Question: at which biaxial strain in the (001) plane does the Fermi velocity of InAg3 (Cu3Au type) reach 12.245 ×10⁵ m/s, within 0.020 ×10⁵ m/s? Answered with PBEsol+D3(BJ) calculations in GPAW. Only the settings -1.5, -1, -0.5 and 0 % are open for runs.

Starting at 0 %, the result is 12.663 ×10⁵ m/s.

With the first run at one end of the range and its value too high, there is only one direction left to search. -1 % comes next and yields 12.320 ×10⁵ m/s.

Right direction, not far enough. Next at -1.5 %: 12.242 ×10⁵ m/s.

That lies close enough to the target of 12.245 ×10⁵ m/s, and the search stops here after three runs.